For ScZn2Al3O8 (R-3m), the biaxial strain in the (0001) plane is varied until the minimum direct gap is 3.667 eV within 0.001 eV. All runs use WC in SIESTA. No settings other than -0.8, 0, +0.8 and +1.6 % are available for runs.

The first run, at 0 %, gives 3.665 eV.

This is too low, and one run does not show which way to go. A second run at +1.6 % gives 3.518 eV.

Moving the other way, to -0.8 %, gives 3.670 eV.

No available setting gives 3.667 eV within the tolerance. It falls between the results for -0.8 % and 0 %, and the closer of these is 0 %, with 3.665 eV. Linear interpolation suggests about -0.32 %.